Among 9 crystals of space group P-4m2, we searched for one with a longitudinal speed of sound of 4.3 km/s, within 0.1 km/s, calculating the longitudinal speed of sound with PBEsol in GPAW for one candidate at a time. Each candidate is listed below together with its known mean atomic mass.

```
candidate    mean atomic mass (u)
In3AgP2Te2                     96
In2AsP                         84
Al2AsP                         40
AlTlSb2                       119
Ga2AsP                         61
In3AgSb2Te2                   119
Li2Ga2SiGe                     42
AgGaS2                         60
GaInAs2                        84
```

Candidates were chosen according to earlier findings for crystals of space group P-4m2, in which a higher mean atomic mass mostly accompanied a lower longitudinal speed of sound.

First, 5.5 km/s was obtained for Ga2AsP.

Since the value exceeded the target, the next candidate was chosen with a higher mean atomic mass. The calculation for In2AsP (84 u) yielded 4.4 km/s.

This crystal was therefore identified as the one sought, and the search ended after two runs.